Adjustment of pressure to set the lattice parameter a of ZnPbS2 (R-3m)

Target: a lattice parameter a of 3.8713 Å for ZnPbS2 (R-3m), to within 0.0080 Å. Variable: pressure. Calculations: PBE, VASP 6.6.1. Calculations are available only at 0, 2, 4 and 6 GPa.

The first run, at 4 GPa, gives 3.8201 Å. The result is too low. The next setting, 0 GPa, was taken on the side indicated by the fact that pressure usually shortens the lattice parameters. It gave 3.8954 Å.

By a linear estimate from the two latest runs, the target lies at about 1.3 GPa. The run is made at 2 GPa, the nearest possible setting, and gives 3.8555 Å. No available setting reaches 3.8713 Å within the tolerance. The two results that enclose it come from the neighbouring settings 0 GPa and 2 GPa. 2 GPa is the closer one, with 3.8555 Å. Linear interpolation places the target at about 1.2 GPa.